### Selecting from films with (010) faces on the basis of band gap

Which of 13 films with (010) faces has a band gap of 1.66 eV, within 0.10 eV? To answer this, the band gap is calculated candidate by candidate at the r2SCAN+rVV10 level using the unnamed code.

The candidates are listed below together with their mean nearest-neighbour distance, as obtained in earlier calculations.

```
candidate        crystal structure                     film  mean nearest-neighbour distance (Å)
ScAl2InO6(010)              P2_1/c                    5.1 Å                                1.844
NiPdSiGe(010)               P2_1/m                    6.9 Å                                2.292
Ni2PdIrSi4(010)                  –  12 Å, Pd at the surface                                2.324
TaInO4(010)                   P2/c                   11.6 Å                                1.946
Nb2O5(010)                    Pmmn                   12.9 Å                                1.859
Mg2ZnHgO4(010)                Amm2                   12.0 Å                                1.963
Al6CuAg(010)                     –  12 Å, Cu at the surface                                2.608
Ni2SiGe(010)                Pmc2_1                    5.6 Å                                2.253
RuTeSe(010)                 Pmn2_1                   18.5 Å                                2.492
MgZnO2(010)                 Pmc2_1                   16.8 Å                                1.937
NbVO5(010)                      Cm                    3.7 Å                                1.739
FeAsSe(010)                 P2_1/c                    8.7 Å                                2.280
NbWMo2(010)                   Cmm2                    4.5 Å                                2.559
```

In the case of films with (010) faces, earlier work shows that a larger mean nearest-neighbour distance is largely associated with a smaller band gap, and the search is steered accordingly. We begin with Mg2ZnHgO4(010), for which the band gap is 0.85 eV. Since the result lies below the target, the next candidate should have a smaller mean nearest-neighbour distance. The choice is NbVO5(010) (1.739 Å), giving 2.61 eV. From a linear estimate through the last two points, the target should lie at a mean nearest-neighbour distance of approximately 1.860 Å. We therefore calculate Nb2O5(010) (1.859 Å), the nearest remaining candidate, obtaining 1.72 eV. With 1.72 eV, Nb2O5(010) satisfies the target of 1.66 eV after three runs.